Among 9 crystals that contain sulfur, the aim is to find one whose density is 5.212 g/cm³, within 0.080 g/cm³. Each candidate is calculated in turn with PET-OMat-S using UPET 0.3.1. The candidates and their known mean atomic mass are as follows:

| candidate | mean atomic mass (u) |
|---|---|
| Cd3TeSeS (Cc) | 96.0 |
| MgNi4S6 (R-3) | 41.0 |
| Zn5Se2S3 (I-4m2) | 58.1 |
| Na3TaS4 (I-43m) | 47.3 |
| Li2In2SeS3 (C2) | 52.3 |
| ZnPbS2 (P3m1) | 84.2 |
| K3SF (Pm-3m) | 33.7 |
| Hg8Te3SeS4 (P3m1) | 137.2 |
| Zn2NiCuS8 (P-1) | 42.5 |

Earlier results for crystals that contain sulfur show that those with a higher mean atomic mass mostly have a higher density. This guides the choice of the next candidate.

Starting with Zn5Se2S3, the density comes out at 4.483 g/cm³.

To bring the value up, a crystal with a higher mean atomic mass is chosen: ZnPbS2, at 84.2 u. It gives 5.165 g/cm³.

With this result the target is met, and the search among the crystals is complete.